### Finding the share of As replaced by P at which AlGaIn2As4 (P-42m) reached a chosen band gap

In this example we wanted to know at which share of As replaced by P the band gap of AlGaIn2As4 (P-42m) reached 0.429 eV, within 0.050 eV. We answered this with PBEsol calculations in ABINIT 10.8.3. We restricted ourselves to 0, 25, 50, 75 and 100 %, because no calculations could be carried out at any other setting.

Our first run was at 100 %. It gave 1.181 eV. We had started at one end of the range, and the result there was already too high. Because no setting lay further out on that side, the search could only continue in the other direction. The next run used 50 % and returned 0.631 eV. From the last two points, a straight line gave about 32 % for the target. The nearest available setting was 25 %. It gave 0.427 eV. That was close enough, and the search ended here.